The thickness of a film with (10-10) faces at which Zr2AlN (P6_3/mmc) reaches a chosen mean nearest-neighbour distance

The task is to find the thickness of a film with (10-10) faces at which the mean nearest-neighbour distance of Zr2AlN (P6_3/mmc) reaches 2.3750 Å, within 0.0030 Å. We answer it with PBE calculations in VASP. Here the available settings are 5.6, 8.5, 11.3 and 14.1 Å, and results exist for no others.

The first run, at 5.6 Å, gives 2.3480 Å. We started at one end of the available settings, and the value there is too low. Only the settings on the opposite side can help, so the next run uses 11.3 Å and yields 2.3961 Å. The target falls between what 5.6 Å and 11.3 Å gave, so 8.5 Å comes next and gives 2.3751 Å. Since this lies within the tolerance of the target value, we stop here, having made three runs in total.